Let me now determine at which biaxial strain in the (001) plane the minimum direct gap of HBr (Cmc2_1) equals 4.652 eV to within 0.010 eV. I calculate it with PBEsol+D3(BJ), running GPAW 26.7.0. The geometries used here come from an earlier relaxation with r2SCAN+D3(BJ), which is a different method. Keep in mind that the only settings I am able to compute are -2.4, -1.2, 0, +1.2 and +2.4 %.

My first calculation is at 0 %. It gives 4.711 eV. That is too high, and a single run does not tell me which way to go, so I try +2.4 % next. This gives 4.823 eV. From a straight line through the two latest points I estimate about -1.3 %. So I run at -1.2 %, the nearest setting available, and find 4.656 eV. The result lies within the tolerance of the target, so I am done after three runs.